At what pressure does the lattice parameter c of Zr3HfS8 (P-4m2) reach 12.3237 Å, within 0.0100 Å? Calculations with PBEsol in Quantum ESPRESSO 7.5 are used to answer this. Calculations are available at the following settings only: 0, 1.5, 3 and 6 GPa.

The first calculation, at 0 GPa, yields 12.5972 Å. The value so far is too high. Since pressure usually shortens the lattice parameters, the next setting is 3 GPa, which gives 12.4521 Å. Drawing a straight line through the two latest results gives roughly 5.7 GPa. The run is made at 6 GPa, the nearest available, and returns 12.3292 Å. That result lies within the tolerance, and the search is complete.